For Cu2Pt (C2/m), we seek the biaxial strain in the (001) plane that brings the mean nearest-neighbour distance to 2.582 Å, allowing a deviation of 0.001 Å. The values come from VASP 6.6.1 calculations with PBE. Calculations are available at 0, +1, +2 and +3 % and at no other settings.

A first calculation is made at 0 % and returns 2.584 Å.

Too high a value from the first run, made at the end of the available range, leaves only one direction open. The next run therefore uses +2 % and gives 2.578 Å.

The linear estimate from the last two runs is about +0.7 %, and the nearest available setting, +1 %, yields 2.582 Å.

That is close enough to the target of 2.582 Å, so no further run is needed.

Each of the runs discussed so far appears in the table that follows, arranged in order of execution.

| strain (%) | mean nearest-neighbour distance (Å) |
|---|---|
| 0 | 2.584 |
| 2 | 2.578 |
| 1 | 2.582 |